At which strain along [010] under uniaxial stress does the band gap of La4Cu2AgAuSe8 (P2) come to 0.92 eV, within 0.01 eV? This question is answered here with PBEsol calculations in VASP. Only the settings -3, -1.5, 0, +1.5 and +3 % were available for the runs.

The first run, at 0 %, gives 0.95 eV. Since the value is too high and a single run cannot tell which direction to move in, a second run at +1.5 % was needed, and it gives 0.99 eV.

Drawing a straight line through the last two results, the target would be reached at about −1.1 %. The closest setting available is −1.5 %, and it gives 0.92 eV. Since this result lies within the tolerance, the search was complete after three runs.